### Searching among crystals that contain caesium for a given effective hole mass

Here we search 12 crystals that contain caesium for an effective hole mass of 1.8 mₑ, allowing 0.1 mₑ either way. Every calculation is an LDA run in SIESTA, made for one candidate before moving on. Before these calculations were made, each structure was relaxed using PBE.

Earlier calculations have provided the band gap for every candidate. These are collected in the following table.

| candidate | band gap (eV) |
|---|---|
| CsRbSc2Se4 (C2/m) | 1.303 |
| Cs2Al2SO3 (R-3m) | 3.218 |
| Cs2GePbCl6 (P4/mmm) | 1.281 |
| CsLi2AuS2 (C2/m) | 2.441 |
| CsLi3S2 (P-3m1) | 2.474 |
| CsLiS2 (P3m1) | 0.794 |
| Cs2CdSnI6 (P4/m) | 0.697 |
| CsRbCdSnI6 (P2/m) | 0.832 |
| Cs2GePbI6 (P4/mmm) | 0.824 |
| CsLiAu2S2 (C2/m) | 2.193 |
| CsRbCdSnI6 (Pm) | 0.842 |
| CsAu3S2 (P-3m1) | 2.400 |

For crystals that contain caesium, earlier results indicate that the effective hole mass is mostly larger where the band gap is larger. We let this steer the search.

Take CsRbCdSnI6 (P2/m) first. Its calculated effective hole mass is 0.3 mₑ. To bring the value up, we move to CsAu3S2, whose band gap of 2.400 eV is larger. Its result is 0.7 mₑ. That is too low, so we turn to a crystal with a larger band gap: Cs2Al2SO3, whose band gap is 3.218 eV. It gives 1.8 mₑ. This is the crystal that meets the target of 1.8 mₑ, and we stop after three runs.